Which of 14 crystals of space group Cm that contain carbon has a formation energy of 0.40 eV/atom, within 0.05 eV/atom? To answer this, the candidates are calculated one at a time with PBEsol in VASP.

For each candidate, the volume per atom is already known from earlier calculations. The following table gives these values.

| candidate | volume per atom (Å³) |
|---|---|
| Si5PbC6 | 11.453 |
| ZrTa3WC5 | 11.104 |
| Ti5GeSnC5 | 11.661 |
| VCrCN | 8.474 |
| HfCrCN | 10.168 |
| Ta4WMoC2N4 | 10.535 |
| Si8Sn3C | 21.020 |
| TiNb2MoC2 | 13.093 |
| TaSi3Ge2C2 | 13.963 |
| HfSi3SnC3 | 13.748 |
| Nb3CrC2N2 | 10.287 |
| Si4GeSn2C5 | 13.425 |
| Si3Sn2C | 19.253 |
| GeSn4C | 25.365 |

The choice is guided by earlier results. For crystals of space group Cm that contain carbon, those with a larger volume per atom mostly show a higher formation energy.

The first candidate is Ti5GeSnC5. Its formation energy comes out as −0.22 eV/atom.

The value is too low. So the search moves to a larger volume per atom. The next candidate is Si3Sn2C (19.253 Å³), which gives 0.29 eV/atom.

By a linear estimate, the target needs a volume per atom of about 20.890 Å³. Among the remaining crystals, Si8Sn3C is closest (21.020 Å³). It gives 0.15 eV/atom.

This is further from the target than before, although the rule of thumb said otherwise. The case of Si8Sn3C shows that the volume per atom is not all that counts. The search goes on. With the result below the target, GeSn4C is selected next for its larger volume per atom of 25.365 Å³. This yields 0.40 eV/atom.

This crystal is the one sought. The search took four runs.